# Finding the share of S replaced by Se that gives Tl3AsS3 (R3m) a chosen band gap

For Tl3AsS3 (R3m), the question is which share of S replaced by Se gives a band gap of 1.687 eV within 0.020 eV. It is answered with G0W0@PBE calculations, run in VASP 6.6.1. All structures used here had first been relaxed with PBE. Calculations can be run only at the settings 0, 33.3, 66.7 and 100 %, so the answer has to be taken from among these values.

Starting at 100 %, the calculation gives 1.385 eV. The first run used a setting at one end of the available range, and its result was too low. Only settings on one side of it remain, so the next run uses 33.3 %, which gives 1.690 eV. This meets the target of 1.687 eV within the tolerance, and no further runs are needed. By interpolation between the runs, the setting for exactly 1.687 eV is about 34.0 %.